# Finding the thickness of a film with (10-10) faces that gives MgO (wurtzite) the wanted electron affinity

The task is to determine the thickness of a film with (10-10) faces that brings the electron affinity of MgO (wurtzite) to 2.23 eV ± 0.01 eV, by calculations with HSE06 in VASP 6.6.1. The structures used here are those obtained by relaxation with PBEsol. The accessible settings are limited to 8.6, 11.4, 14.3 and 17.2 Å.

Starting at 14.3 Å, the calculation returns 2.16 eV. This is too low, and one run does not show which direction to take. A second run at 11.4 Å gives 2.19 eV. The direction was right and the step too short. At 8.6 Å, further on, the value is 2.23 eV. This meets the tolerance. The search is complete.